**Which pressure gives MgF2 (fluorite) the wanted volume per atom**

The question is at which pressure the volume per atom of MgF2 (fluorite) reaches 10.08 Å³, within 0.06 Å³. I answered it with PBE calculations in GPAW 26.7.0. The setup allows runs at 0, 4, 8 and 16 GPa and at no other settings.

I started at 0 GPa, which gives 10.40 Å³. The value so far is too high. Since pressure lowers the volume per atom, the next run was 8 GPa, which gave 9.73 Å³.

A linear estimate through the last two runs gives about 3.8 GPa. 4 GPa is the nearest setting there, with 10.04 Å³. The result is within the tolerance. The search is finished after three runs.